### Finding the share of Pb replaced by Sn at which PbO (single layer) reaches a target mean nearest-neighbour distance

At which share of Pb replaced by Sn the mean nearest-neighbour distance of PbO (single layer) comes to 2.238 Å, within 0.003 Å, is settled here by calculations with PBEsol in GPAW. Within this work, runs are possible at 0, 25, 50 and 75 % and at no other settings.

A first run is made at 75 % and gives 2.216 Å. Because the opening run already used the outermost setting and came out too low, the search could move in one direction only. The next run used 25 %, with the result 2.248 Å. According to a linear estimate from the last two runs, the target lies near 41 %. The closest available setting, 50 %, gives 2.231 Å. Between the neighbouring settings 25 % and 50 %, the results bracket the target of 2.238 Å without either falling inside the tolerance. The search therefore finds no suitable setting. Closest is 50 %, which gives 2.231 Å, and a straight line between the two results meets the target at about 40 %.